We want the volume per atom of Si3Ge5 (P3m1) to equal 22.66 Å³, within 0.07 Å³. The setting we vary is the biaxial strain in the (0001) plane. Each run is an r2SCAN calculation in GPAW. Keep in mind that only a few settings are available. They are -1.2, 0, +1.2 and +2.4 %.

Let us start with 0 %. The result is 21.80 Å³. The current value is too low. Here the physics helps, since stretching a crystal usually gives it more volume. The next setting is therefore +1.2 %. It gives 22.24 Å³. A straight line through the two latest points crosses the target at roughly +2.3 %. So we go to +2.4 %, the nearest setting. This gives 22.70 Å³. That is what we wanted. The target of 22.66 Å³ is reached within the tolerance, and the search ends after three runs.